**Finding the pressure that gives ScZn2Se3F (P-6m2) a chosen volume per atom**

The pressure is varied until the volume per atom of ScZn2Se3F (P-6m2), calculated with rev-vdW-DF2 in CP2K 2026.2, lies within 0.1 Å³ of 16.5 Å³. The choice is limited to 0, 2, 4 and 8 GPa, since runs are possible only there.

A first run at 0 GPa yields 17.9 Å³.

So far the result is too high, and pressure lowers the volume per atom. The search therefore continues with 2 GPa, giving 17.5 Å³.

By a straight line through the last two points the target lies at about 7.0 GPa. The run at 8 GPa, nearest to it, gives 16.5 Å³.

This is within the tolerance, so the search ends after three runs.